Target: a maximum zone-centre phonon frequency without LO shift of 475 cm⁻¹ for PbTiO3 (cubic perovskite), within 2 cm⁻¹, reached by adjusting the pressure. Each run is a PBE calculation in VASP 6.6.1. Runs are restricted to the settings 0, 2.5, 5 and 7.5 GPa.

A first run at 7.5 GPa gives 502 cm⁻¹.
The result from the first run, made at one end of the settings, is too high. The search is thus confined to one side, and 5 GPa follows. The value obtained is 489 cm⁻¹.
A linear estimate from the last two runs puts the target near 2.3 GPa. The closest setting available is 2.5 GPa, which gives 475 cm⁻¹.
This is close enough to the target. The search was completed in three runs.